We want the minimum direct gap of Zn4S3O (P3m1) to equal 2.12 eV, within 0.02 eV. The setting we vary is the biaxial strain in the (0001) plane. Each run is an HSE06 calculation in VASP. Keep in mind how the structures were prepared. They were relaxed earlier with PBEsol. Keep in mind that only a few settings are available. They are -2, -1, 0, +1 and +2 %.

Let us start with 0 %. The result is 2.03 eV. The value falls short of the target. To learn which way to go, we need another point. At +2 % we obtain 2.23 eV. From the last two runs, a linear estimate gives about +0.9 %. The nearest available setting is +1 %. It yields 2.13 eV. The result is close enough to the target of 2.12 eV. We can stop the search now.